The aim is to identify the thickness of a film with (010) faces for which Al4SbAs3 (Cm) exhibits an ionisation energy of 5.53 eV within 0.02 eV. The calculations employ HSE06@PBE as implemented in GPAW 26.7.0. The crystal structures entering these calculations had been optimized with r2SCAN. Runs could be performed exclusively at 4.1, 6.2, 8.2 and 10.3 Å, and no intermediate settings were considered.

At 4.1 Å, the first result is 5.91 eV.

A result that is too high at the outermost setting leaves only one direction open. The subsequent run therefore used 8.2 Å, for which the value was 5.58 eV.

Moving further in the same direction, a run at 10.3 Å is performed, giving 5.53 eV.

The result agrees with the target of 5.53 eV within the tolerance, which concludes the search.